The uniaxial strain along z is to be found at which AlN (zinc blende) has a band gap of 3.84 eV, within 0.01 eV. Calculations are done with r2SCAN in the unnamed plane-wave code. No settings other than -3, -2.5, -2, -1.5, -1, -0.5 and 0 % are available for runs.

The first run is made at 0 %. Result: 3.94 eV. An extreme setting was used first and produced a result above the target. Only one side of the range is left to search. -1 % gave 3.89 eV. A straight line through the two latest results meets the target at about -2.00 %. The setting -2 % is taken as nearest and gives 3.84 eV. This is close enough to the target. The search was completed in three runs.

A summary of every run is given below, in the order of execution.

```
strain (%)  band gap (eV)
0                    3.94
-1                   3.89
-2                   3.84
```